## Adjustment of pressure to set the mean nearest-neighbour distance of LiZnSb (P6_3mc)

The pressure is sought at which LiZnSb (P6_3mc) has a mean nearest-neighbour distance of 2.660 Å, with a tolerance of 0.005 Å. Calculations with PBE in VASP 6.6.1 decide the question. The set of permitted settings is restricted to 0, 1.5, 3 and 6 GPa.

The search begins at 0 GPa, where the value obtained is 2.755 Å. The current result is too high, and pressure usually brings the atoms closer together. The search therefore moves to 1.5 GPa. Result: 2.727 Å. A straight line through the two most recent runs puts the target at roughly 5.1 GPa. The next run uses 6 GPa, the closest possible setting, and yields 2.663 Å. The deviation from 2.660 Å is within the tolerance. The search is complete after three runs.